# Searching among silicon-doped crystals for a given substitution energy

To find a substitution energy of 2.1 eV, within 0.1 eV, among 14 silicon-doped crystals, we calculate the substitution energy of single candidates in turn, with PET-OMat-S+D3(BJ) in UPET. We start from values of change in volume per atom that were already calculated for every candidate:

| candidate | crystal structure | defect | change in volume (%) |
|---|---|---|---|
| CdS | zinc blende | Si-doped, cell of 32 atoms | -0.2 |
| Al2GaB3P3N3 | P-62m | Si-doped, cell of 36 atoms | -2.7 |
| GaInSbP | P3m1 | Si-doped, cell of 32 atoms | 0.1 |
| GaAs | zinc blende | Si-doped, cell of 32 atoms | -0.3 |
| Ge3N4 | Fd-3m | Si-doped, cell of 28 atoms | -1.6 |
| MgIn2S4 | I4_1/amd | Si-doped, cell of 28 atoms | -3.0 |
| InSe | R3m | Si-doped, cell of 28 atoms | -1.2 |
| As2S3 | C2/m | Si-doped, cell of 30 atoms | -1.2 |
| Al2InN3 | P3m1 | Si-doped, cell of 36 atoms | -0.8 |
| NbInO4 | P2/c | Si-doped, cell of 24 atoms | -5.9 |
| Ga2In2TeSe3 | P3m1 | Si-doped, cell of 32 atoms | 0.2 |
| Al3GaO6 | R3 | Si-doped, cell of 40 atoms | -2.1 |
| Al5In2As4P3 | R3m | Si-doped, cell of 42 atoms | 0.8 |
| Li2AlInSe4 | I-4 | Si-doped, cell of 32 atoms | -0.5 |

For silicon-doped crystals, earlier results suggest that change in volume per atom and substitution energy mostly rise together. A candidate with a larger change in volume per atom is therefore likely to have a higher substitution energy, and we choose accordingly. We begin with Si-doped InSe, for which the calculation gives 1.0 eV. Since we are below the target, we choose a crystal with a larger change in volume per atom. Si-doped Ga2In2TeSe3, at 0.2 %, gives 1.3 eV. Too low, then, and so the next candidate should have a larger change in volume per atom. We take Si-doped Al5In2As4P3 (0.8 %) and find 2.1 eV. The search is finished, since this crystal comes close enough to 2.1 eV. It took three runs.